Which strain along [010] under uniaxial stress gives Pb4TeSeS2 (Cmmm) the mean nearest-neighbour distance we want

Goal: find the strain along [010] under uniaxial stress at which the mean nearest-neighbour distance of Pb4TeSeS2 (Cmmm) is 3.0202 Å, give or take 0.0030 Å. The calculations are done with PBEsol in VASP. The available settings are -2, -1, 0, +1 and +2 %, and no others can be run.

The first result, at +1 %, is 3.0252 Å. We know that stretching a crystal usually moves its atoms apart. With the current value too high, that points toward 0 %, which comes out at 3.0183 Å. That lands within the tolerance, so we are done after two runs. For reference, interpolation between the runs gives about +0.28 % for exactly 3.0202 Å.